This section looks for a density of states near the Fermi level of 0.669 states/eV per atom, within 0.010 states/eV per atom, among 9 crystals of space group Cmcm. We compute the density of states near the Fermi level of each candidate separately, with PBE in FLEUR. The geometries come from an earlier relaxation with r2SCAN.

We already know the mean atomic mass of every candidate. The values are listed here.

```
candidate  mean atomic mass (u)
Al2In                      56.3
ZrPt                      143.2
MgAg                       66.1
YAg                        98.4
Al2Ga                      41.2
CaAg                       74.0
ZrNi                       75.0
MgAl2                      26.1
LiAg                       57.4
```

Earlier results for crystals of space group Cmcm show that those with a higher mean atomic mass mostly have a higher density of states near the Fermi level. This guides the choice of candidate.

1. YAg is calculated first. It gives 0.888 states/eV per atom.
2. This lies above the target. We therefore try LiAg, whose mean atomic mass is lower, at 57.4 u. Its result is 0.277 states/eV per atom.
3. The last two results define a straight line. It meets the target at a mean atomic mass of about 83.7 u. ZrNi, at 75.0 u, is nearest among those left. It yields 0.668 states/eV per atom.

The crystal matches the target within the tolerance. The search ends.